Given 12 crystals that contain tin, we look for one whose density equals 10.41 g/cm³ within 0.20 g/cm³, calculating candidates one by one with r2SCAN+SOC in the unnamed code.

The mean atomic mass is already known for each candidate:

| candidate | structure | mean atomic mass (u) |
|---|---|---|
| Ti3SnC4 | P-43m | 38.8 |
| Si2Ge5Sn | P3m1 | 67.3 |
| TiSnPb2O6 | Fm-3m | 67.7 |
| Cs2SnBr6 | Fm-3m | 96.0 |
| LiZnAuSn | F-43m | 97.0 |
| Cu2ZnSnS4 | I-4 | 54.9 |
| WSnO5 | Pmc2_1 | 54.6 |
| TaSn2 | I4/mcm | 139.5 |
| Si4Sn | R3m | 46.2 |
| Cu5Sn | R32 | 72.7 |
| Si2SnO6 | C222 | 30.1 |
| HfSnO4 | P-4m2 | 60.2 |

The choice is guided by a trend seen in earlier results for crystals that contain tin: a higher mean atomic mass mostly comes with a higher density.

A first calculation, for LiZnAuSn, yields a density of 9.29 g/cm³. The result falls short of the target. We therefore choose TaSn2, whose mean atomic mass is higher (139.5 u), and obtain 10.40 g/cm³. This crystal is the one sought, and the search ends.